We search 13 crystals that contain germanium for a maximum zone-centre phonon frequency without LO shift of 364.06 cm⁻¹. The tolerance is 20.00 cm⁻¹. Candidates are calculated one at a time with PET-MAD-S 1.6 in UPET 0.3.1. Previous calculations already give one property for each candidate. That property is the mean nearest-neighbour distance. The table shows it.

| candidate | mean nearest-neighbour distance (Å) |
|---|---|
| SrZrZn6Ge3 (P-6) | 2.58 |
| Ge3Se2S (P-3m1) | 2.77 |
| Si2Ge (C2/m) | 2.37 |
| LuPdGe (P6_3mc) | 2.66 |
| Ge2Bi2Se5 (Cm) | 2.65 |
| Ge2SnTe2S (Cm) | 2.68 |
| Si4GeSn5 (R3m) | 2.56 |
| Si4Ge7Sn3 (R3m) | 2.47 |
| MoGeC2 (R3m) | 2.00 |
| Si7GeSn2 (Imm2) | 2.43 |
| SiGe2SnO8 (P2/m) | 1.86 |
| W2Ge3C5 (I-4m2) | 1.99 |
| GeSn5C2 (R3m) | 2.42 |

Earlier results on crystals that contain germanium help here. Where the mean nearest-neighbour distance is larger, the maximum zone-centre phonon frequency without LO shift is mostly lower. The next candidate is chosen on this basis. First candidate: LuPdGe, with a maximum zone-centre phonon frequency without LO shift of 200.98 cm⁻¹. The result is too low. Si4Ge7Sn3 has a smaller mean nearest-neighbour distance, namely 2.47 Å. It comes out at 400.12 cm⁻¹. The linear estimate from the last two results is a mean nearest-neighbour distance of about 2.50 Å. Among the remaining candidates, Si4GeSn5 is nearest, with 2.56 Å. The result is 397.09 cm⁻¹. Too high. The next choice is SrZrZn6Ge3, whose mean nearest-neighbour distance is larger, at 2.58 Å. Its result is 252.31 cm⁻¹. The search ends here without a match. From the results so far and the rule that guided the search, the wanted crystal should have a mean nearest-neighbour distance between 2.56 Å and 2.58 Å. None of the untried candidates has a mean nearest-neighbour distance in that range. The closest result was that of Si4GeSn5, at 397.09 cm⁻¹.